# Adjusting the share of Ti replaced by Sn to obtain a chosen lattice parameter c for TiO2 (rutile)

To find out at which share of Ti replaced by Sn the lattice parameter c of TiO2 (rutile) equals 3.20 Å to within 0.01 Å, a series of r2SCAN calculations was run in the unnamed code. Only the settings 0, 25, 50, 75 and 100 % were available for the runs.

At 0 %, the first calculation gives 2.95 Å. A value below the target was obtained in the first run, which used a setting at one end of the range. The search is therefore continued on the one remaining side, with 50 %. The result is 3.09 Å. Drawing a straight line through the last two results, the target would be reached at about 89 %. The closest setting available is 100 %, and it gives 3.20 Å. The run at 100 % gives 3.20 Å, which meets the target of 3.20 Å, so the search ends after three runs.